### Finding a crystal among crystals that contain nitrogen that has the wanted formation energy

Which of these 12 crystals that contain nitrogen has a formation energy of −1.3459 eV/atom, within 0.0600 eV/atom? The formation energy is calculated with PBEsol+D3 in SIESTA, one candidate at a time.

The mean atomic mass is already known for every candidate and is listed below.

```
candidate          mean atomic mass (u)
Si3Ge3N8 (Pm)                      29.6
AlGa2In3N6 (Cm)                    49.6
In2PN (Cm)                         68.7
In6SbAs3N2 (P3m1)                  88.6
CuAsN2 (I-42d)                     41.6
Ga5Sb4N (I-4)                      85.0
Li4NF (I4_1/a)                     10.1
SnH5CI2BrN2 (Pm)                   41.5
Ga6SbAs3N2 (P3m1)                  66.1
Si3N4 (I-43d)                      20.0
Ge3Sn3N8 (Pm)                      49.0
In6PN5 (Cm)                        65.8
```

Among crystals that contain nitrogen, a higher mean atomic mass has mostly gone with a higher formation energy in earlier results, and the search uses that as a guide.

1. First up is Ga6SbAs3N2. Its formation energy comes out at −0.1197 eV/atom.
2. The result is above the target, so the next candidate should have a lower mean atomic mass. Li4NF, with 10.1 u, comes out at −1.4150 eV/atom.
3. A straight line through the last two results puts the target at a mean atomic mass of about 13.1 u. Of the crystals left, Si3N4 comes nearest (20.0 u) and gives −1.3635 eV/atom.

So this is the crystal we were looking for.